The question is at which pressure the change in volume per atom of Sr2AlSbO6 (Fm-3m) reaches -5.311 %, within 0.300 %. Calculations with PBE+D4 in VASP answer it. Runs are available only at 5, 10, 15 and 20 GPa.

At 5 GPa, the first run gives -2.820 %. The starting setting was the most extreme one available. Its value exceeded the target. Settings on the far side do not exist, so the search moved the other way. With 10 GPa, the value is -5.255 %. With -5.255 % at 10 GPa, the search ends. It needed two runs.